Selecting from films that contain selenium by ionisation energy

We search 12 films that contain selenium for an ionisation energy of 4.83 eV, within 0.06 eV, with one HSEsol calculation in VASP 6.6.1 per candidate. Structural relaxation was carried out beforehand with r2SCAN. Values of band gap for all candidates, taken from earlier calculations, are as follows.

\begin{tabular}{lrrr}
\hline
candidate & crystal structure & film & band gap (eV) \\
\hline
Cd2Pb3Se5(010) & C2/m & 9.0 Å & 1.64 \\
HfSiSe(100) & P4/nmm & 7.2 Å & 0.20 \\
MgCdSe2(11-20) & R-3m & 7.9 Å & 1.36 \\
InCuSe2(110) & I-42d & 4.1 Å & 2.23 \\
MgZnSe2(10-10) & R-3m & 4.4 Å & 0.89 \\
ZnHgTeSe(11-20) & R3m & 4.3 Å & 2.38 \\
Pb5Se2S3(010) & Immm & 12.2 Å & 1.74 \\
Cd2Hg3Te3Se2(010) & Cm & 4.6 Å & 2.20 \\
Cd5TeSe2S2(100) & I-4m2 & 4.3 Å & 2.36 \\
MgZn3CdSe5(100) & Imm2 & 8.2 Å & 2.70 \\
InAgSe2(110) & I-42d & 8.6 Å & 1.93 \\
InCuSeS(010) & Cc & 11.9 Å & 1.45 \\
\hline
\end{tabular}

Among films that contain selenium, a larger band gap has mostly gone with a higher ionisation energy in earlier results. The choice is guided by this.

We start with ZnHgTeSe(11-20), whose ionisation energy comes out as 6.00 eV. Too high. The next candidate has a smaller band gap: MgCdSe2(11-20), at 1.36 eV, gives 5.66 eV. This is too high, so a crystal with a smaller band gap follows: HfSiSe(100) (0.20 eV), which gives 4.82 eV. The search therefore ends here, with this crystal as the one sought.